At which share of Nb replaced by Ti does the lattice parameter c of NbN (NiAs type) come to 5.430 Å? We accept results within 0.004 Å. The calculations use MACE-MPA-0 in MACE. The runs are limited to 0, 5.56, 12.5 and 25 %.

At 0 %, the first run gives 5.451 Å. The search started at one end of the range, and the result was too high. That leaves only the settings on one side. I chose 12.5 % for the next run. The result was 5.406 Å. A straight line through the last two runs reaches the target at about 5.8 %. The nearest setting we can use is 5.56 %. It gives 5.430 Å. This is within the tolerance, and the search is finished.